**Dependence of the volume per atom of Tb2BiO2 (I4/mmm) on biaxial strain in the (100) plane**

The question is which biaxial strain in the (100) plane brings the volume per atom of Tb2BiO2 (I4/mmm) to 21.405 Å³, within 0.080 Å³. It is answered by PBE calculations carried out with VASP. Runs are available at -3, -1.5, 0, +1.5 and +3 % and at no intermediate or further settings.

At -3 %, the first calculation gives 20.235 Å³. Because stretching a crystal usually gives it more volume, a value that is too low indicates which side to search. The next setting was -1.5 %, and the result was 20.618 Å³. A linear estimate based on the last two runs gives +1.6 %. This is rounded to the nearest available setting, +1.5 %, which gives 21.421 Å³. This meets the target within the tolerance. The search stops here, with three runs made in total.

The table below lists all runs described above in the order in which they were carried out.

| strain (%) | volume per atom (Å³) |
|---|---|
| -3 | 20.235 |
| -1.5 | 20.618 |
| 1.5 | 21.421 |